For CoSi2 (fluorite), I searched for the biaxial strain in the (001) plane that gives a strain normal to the plane of −1.1 % within 0.1 %, using calculations with PBEsol in VASP. The settings available to me were -1, -0.5, +0.5 and +1 %, and no others.

My first run, at −1 %, gave 1.2 %. The value so far was too high. Since a crystal that is stretched in a plane usually gets thinner across it, I moved to −0.5 %, which gave 0.6 %. A linear estimate from the last two runs put the target at about +0.92 %. I could not use that value exactly, so I ran +1 % instead and obtained −1.1 %. The result is within the tolerance, which ended the search after three runs.